The share of Cd replaced by Mg at which CdO (wurtzite) reaches a given band gap

Question: at which share of Cd replaced by Mg does the band gap of CdO (wurtzite) reach 0.861 eV, within 0.200 eV? Calculations with PBEsol in GPAW 26.7.0 answer it. Runs can be made only at 0, 50, 75 and 100 %. Settings in between cannot be run.

First run: 100 %, giving 3.384 eV.

A value that is too high at an end setting leaves one direction open. The search takes that direction. 50 % gives 0.751 eV. This lies within the tolerance. The search ends.